**Crystals that contain hafnium selected by density**

Calculations with LDA in GPAW, carried out for one candidate at a time, are used to find which of 16 crystals that contain hafnium has a density of 10.457 g/cm³ within 0.300 g/cm³. The following table gives the known mean atomic mass of every candidate.

<table>
<tr><th>candidate</th><th>structure</th><th>mean atomic mass (u)</th></tr>
<tr><td>HfC</td><td>zinc blende</td><td>95.25</td></tr>
<tr><td>ZrHf</td><td>CsCl type</td><td>134.86</td></tr>
<tr><td>Hf4TiSi2SnO16</td><td>P-4m2</td><td>49.70</td></tr>
<tr><td>Hf4Nb</td><td>P-3m1</td><td>161.37</td></tr>
<tr><td>HfSi2</td><td>Cmcm</td><td>78.22</td></tr>
<tr><td>HfS2</td><td>P6_3/mmc</td><td>80.87</td></tr>
<tr><td>HfInFeCo</td><td>F-43m</td><td>102.02</td></tr>
<tr><td>HfW</td><td>CsCl type</td><td>181.17</td></tr>
<tr><td>BaHfH6</td><td>C2/m</td><td>40.23</td></tr>
<tr><td>Zr2HfS6</td><td>P-3m1</td><td>61.48</td></tr>
<tr><td>HfCo2Si2</td><td>I4/mmm</td><td>70.51</td></tr>
<tr><td>HfTiO4</td><td>Cmmm</td><td>48.39</td></tr>
<tr><td>HfSiC2</td><td>P-6m2</td><td>57.65</td></tr>
<tr><td>HfGeO3</td><td>R3m</td><td>59.82</td></tr>
<tr><td>Hf2Ni</td><td>I4/mcm</td><td>138.56</td></tr>
<tr><td>HfNbB4</td><td>P6/mmm</td><td>52.44</td></tr>
</table>

The choice of candidates rests on a trend seen in earlier results for crystals that contain hafnium, where a higher mean atomic mass mostly comes with a higher density. The first candidate is HfS2, with a density of 6.591 g/cm³. This is too low, so a crystal with a higher mean atomic mass is taken next: Hf2Ni, whose mean atomic mass is 138.56 u. It gives 13.774 g/cm³. By a linear estimate, the target corresponds to a mean atomic mass of about 111.92 u. HfInFeCo, whose mean atomic mass of 102.02 u is nearest among the remaining candidates, yields 12.082 g/cm³. This is too high, so a crystal with a lower mean atomic mass is taken next: HfC, whose mean atomic mass is 95.25 u. It gives 10.357 g/cm³. The result matches the target of 10.457 g/cm³ within the tolerance, so this is the crystal that was looked for.